For LiH (rock salt), we seek the share of Li replaced by Na that brings the volume per atom to 11.49 Å³, allowing a deviation of 0.30 Å³. The values come from ABINIT calculations with PW91. Calculations are available at 0, 25, 50, 75 and 100 % and at no other settings.

Starting at 0 % gives a value of 8.08 Å³. Since the first run sat at a limit of the range and undershot, the remaining candidates all lie on one side. Of these, 50 % comes next, with a result of 11.52 Å³. This lies within the tolerance of the target, and the search ends after two runs. By interpolation between the runs, a value of exactly 11.49 Å³ lies at about 49.6 %.